**AlAgS2 (P3m1): strain normal to the plane controlled by biaxial strain in the (10-10) plane**

The aim was to find the biaxial strain in the (10-10) plane for which the strain normal to the plane of AlAgS2 (P3m1) equals -0.5 % within 0.1 %. All runs used PET-OMAD-S in UPET 0.3.1. Calculations are available only at the following settings: -1, -0.5, +0.5 and +1 %.

The search started at -0.5 % with a result of 0.5 %. It is known that a crystal that is stretched in a plane usually gets thinner across it. As the value so far was too high, the search moved to +1 %, where the result was -0.8 %.

Drawing a straight line through the two most recent runs gives an estimate of about +0.65 %. The nearest setting available is +0.5 %, which yields -0.5 %. With the target of -0.5 % reproduced within the tolerance, the search is complete.

The table below summarizes all runs described above, in chronological order.

```
strain (%)	normal strain (%)
-0.5	0.5
1	-0.8
0.5	-0.5
```